Calculations with LDA in VASP 6.6.1 locate the strain along [0001] under uniaxial stress that brings the density of GaInSbAs (R3m) to 5.68 g/cm³, within 0.01 g/cm³. The runs are restricted to 0, +1.5, +3 and +4.5 %.

The search starts at 0 %, with 5.73 g/cm³.

With the current value too high, the search moves to +1.5 %, because stretching a crystal usually lowers its density. This setting gives 5.68 g/cm³.

As this lies within the tolerance, no further runs are needed. The search took two runs.